Our aim is a crystal with a formation energy of −1.5436 eV/atom, within 0.0500 eV/atom, among 12 crystals of space group Imm2. We calculate candidates one after the other with HSE06 in the unnamed code.

Each candidate comes with a known mean atomic mass, listed below.

```
candidate,mean atomic mass (u)
ZrTiMoN3,46.2
Ti2RuMoN2,53.5
HfTaMoC3,81.9
YSc3InN5,40.9
HfAu7Pt,194.7
SrHf2PbO6,74.8
MgSn2Pb2Se5,107.1
TiAu3Pt5,179.4
Zr3Mn3Ir3Si2Ge,95.3
Ag4Au4Sn,148.7
Zn3Hg2Se5,99.2
Ti2VMoN2,45.1
```

Among crystals of space group Imm2, a higher mean atomic mass mostly goes with a higher formation energy, according to earlier results. The search uses this to pick candidates.

1. For MgSn2Pb2Se5, the first candidate, we get −0.6449 eV/atom.
2. To bring the value down, we take ZrTiMoN3, a crystal with a lower mean atomic mass of 46.2 u. The result is −1.2648 eV/atom.
3. We are above the target and move to a lower mean atomic mass: YSc3InN5, at 40.9 u, yields −1.5242 eV/atom.

This crystal is the one the search looks for, so it ends here.